# Which value of the pressure brings AlInAsP (Pmm2) to the wanted volume per atom

My goal was a volume per atom of 23.77 Å³ for AlInAsP (Pmm2), within 0.03 Å³, by adjusting the pressure. I did the calculations in GPAW at the SCAN level. Any run I do has to be at one of 0, 0.5, 1 and 1.5 GPa, as no other settings are possible.

At 0 GPa, the first result was 23.99 Å³.

The last result was too high, and since pressure lowers the volume per atom, 0.5 GPa was the sensible next setting. That run gave 23.83 Å³.

The last step went the right way but not far enough, so I went on to 1.5 GPa. It gave 23.53 Å³.

With 0.5 GPa and 1.5 GPa on either side of the target, the next run was at 1 GPa. It gave 23.68 Å³.

I ended without a setting that works. 0.5 GPa and 1 GPa are adjacent settings whose results bracket 23.77 Å³, yet both miss the tolerance. 0.5 GPa comes closest at 23.83 Å³, and interpolating linearly puts the target near 0.70 GPa.

Listed in the order I made them, these are all the runs mentioned above.

\begin{tabular}{lr}
\hline
pressure (GPa) & volume per atom (Å³) \\
\hline
0 & 23.99 \\
0.5 & 23.83 \\
1.5 & 23.53 \\
1 & 23.68 \\
\hline
\end{tabular}